### Search over pressure for a target lattice parameter a of NaScHf2O6 (I-42m)

At which pressure does the lattice parameter a of NaScHf2O6 (I-42m) reach 5.469 Å, within 0.008 Å? CHGNet 0.3.0 calculations in the chgnet package answer this. Only 0, 4, 8 and 16 GPa are available as settings for the runs.

A first calculation at 16 GPa yields 5.359 Å. The value so far is too low. Since pressure usually shortens the lattice parameters, the next setting is 4 GPa, which gives 5.484 Å. The results at 4 GPa and 16 GPa lie on either side of the target. The intermediate setting 8 GPa gives 5.444 Å. The search ends without a match. 4 GPa and 8 GPa are adjacent settings whose results bracket 5.469 Å, but neither is within the tolerance. Closest: 4 GPa, giving 5.484 Å. A straight line between the two reaches the target near 5.5 GPa.